Target: a density of 6.89 g/cm³ for In3Sb2P (I4/mmm), within 0.02 g/cm³. The setting varied is pressure, and the density is calculated with PET-MAD-S 1.6 using UPET 0.3.1. Only the following settings can be checked: 0, 1, 2 and 3 GPa.

Starting at 3 GPa yields 6.98 g/cm³.

Current result: too high. It is known that pressure raises the density. That points to 2 GPa, which gives 6.88 g/cm³.

That is within tolerance of the target, so the search stops here.